Take Zn6SeS5 (P-4m2). Which share of S replaced by Te gives it a lattice parameter c of 18.00 Å, to within 0.09 Å? We'll find out by running PET-OMAD-S in UPET 0.3.1. The choices are 0, 40, 60, 80 and 100 %. Those are the only settings we can run.

Let's begin at 60 %. We get 17.28 Å. We're below the target. Which way to move? One run can't say. So we try 40 %, and get 16.85 Å. Draw a straight line through the last two runs. It hits the target at about 93 %. The nearest setting we can use is 100 %. There we get 17.97 Å. That is close enough to 18.00 Å. The search is done after three runs.